Objective: find the biaxial strain in the (110) plane at which the minimum direct gap of Cd2TeS (P-4m2) reaches 0.420 eV within 0.004 eV. Each run is a PBE calculation in Elk 10.4.9. Runs are available only at the following settings: 0, +0.5, +1 and +1.5 %.

The initial calculation at 0 % yields 0.449 eV.

Run 1 was made at an extreme setting, and its result was too high. The search therefore continues on one side only, with +0.5 %. Result: 0.419 eV. The result agrees with the target of 0.420 eV within the tolerance. The search is complete after two runs.